At which share of Pt replaced by Pd does Pt2Ge (P-62m) have a distance to the site's neighbours of 2.7383 Å? We accept a deviation of 0.0010 Å. The calculations use HSE06 in the unnamed plane-wave code. You can run the calculation at 0, 5.56, 8.33 and 16.67 %, but at no other setting.

First we calculate at 5.56 %. This gives 2.7303 Å.

This is too low. One run does not show which way to go. So we make a second run at 16.67 %. It gives 2.7167 Å.

The last step went the wrong way. So we try 0 %, on the other side. This gives 2.7389 Å.

We are close enough to 2.7383 Å now, so we stop. In total we made three runs.

By interpolation between the runs, the value 2.7383 Å lies at about 0.39 %.

All runs are collected in the following table, in the order in which they were made.

| share replaced (%) | mean distance to neighbours (Å) |
|---|---|
| 5.56 | 2.7303 |
| 16.67 | 2.7167 |
| 0 | 2.7389 |